The aim is to identify, among 11 films that contain vanadium, a crystal whose surface energy is 3.039 J/m² within 0.100 J/m². Candidates are calculated sequentially with PBEsol, using VASP.

Earlier calculations give the following values of mean nearest-neighbour distance for the candidates.

| candidate | crystal structure | film | mean nearest-neighbour distance (Å) |
|---|---|---|---|
| BiVO4(110) | I4_1/amd | 7.7 Å | 1.817 |
| Sr2ScVO6(100) | I4/m | 11.1 Å | 1.973 |
| ZrVNi4(100) | C2/m | 15.5 Å | 2.459 |
| VRuSi(110) | half-Heusler | 10.0 Å | 2.387 |
| Zr2VN3(010) | Immm | 6.7 Å | 2.124 |
| VCoSi(110) | half-Heusler | 5.7 Å | 2.257 |
| VCo2MoSi2(100) | Pmn2_1 | 5.3 Å | 2.296 |
| V2CdO6(010) | C2/m | 3.6 Å | 1.742 |
| NbVN2(11-20) | P3m1 | 4.6 Å | 1.883 |
| V2O5(010) | Pmmn | 17.3 Å | 1.696 |
| Ta2VC3(010) | Immm | 4.4 Å | 2.091 |

Within films that contain vanadium, earlier results associate a larger mean nearest-neighbour distance mostly with a higher surface energy, which guides the choice.

1. Starting with VCo2MoSi2(100), the calculated surface energy is 3.254 J/m².
2. The result is too high. The next candidate therefore has a smaller mean nearest-neighbour distance: VCoSi(110), at 2.257 Å, which gives 2.986 J/m².

The value is within the tolerance of the target, so this is the crystal that was looked for, and two runs were needed.